The task was to find, among 12 crystals that contain tin, one whose transverse speed of sound was 1.97 km/s within 0.04 km/s. Candidates were calculated one at a time with PBE in the unnamed plane-wave code.

Values of volume per atom for all candidates were already available from earlier calculations:

| candidate | volume per atom (Å³) |
|---|---|
| SnSeS (Imma) | 26.3 |
| SnS2 (Fd-3m) | 24.5 |
| MgGeSn2O6 (R3) | 12.7 |
| ZnSnP2 (I-42d) | 23.2 |
| Sn2Se3S (R-3m) | 27.2 |
| SnSiO4 (P-3m1) | 22.3 |
| Sn4As3P (Pm-3m) | 23.9 |
| CuAgSn (I4/mmm) | 19.0 |
| Sn2SeS (R-3m) | 26.3 |
| W2MoSn6 (C222) | 19.9 |
| TiSnO4 (I-4m2) | 13.0 |
| Mg3ZnSn2O8 (R-3m) | 11.7 |

We relied on a trend seen earlier for crystals that contain tin, where those with a larger volume per atom mostly had a lower transverse speed of sound. The first candidate was SnSiO4, with a transverse speed of sound of 3.04 km/s. Too high: the next choice was Sn2Se3S, whose volume per atom was larger at 27.2 Å³. The result was 1.99 km/s. With this result the crystal was identified, and the search was complete.